**The strain along [110] under uniaxial stress at which In2Au (antifluorite) attains a chosen density**

The aim here is to find the strain along [110] under uniaxial stress at which In2Au (antifluorite) has a density of 10.13 g/cm³ to within 0.01 g/cm³. We address this with PBEsol in Quantum ESPRESSO 7.5. Runs are available at -2, -1, 0, +1 and +2 % and at no other settings.

At 0 %, the starting point, the result is 10.21 g/cm³. The value so far is too high. Since stretching a crystal usually lowers its density, the next run moved to +2 %, which gave 10.13 g/cm³. This meets the target of 10.13 g/cm³ within the tolerance, which concludes the search.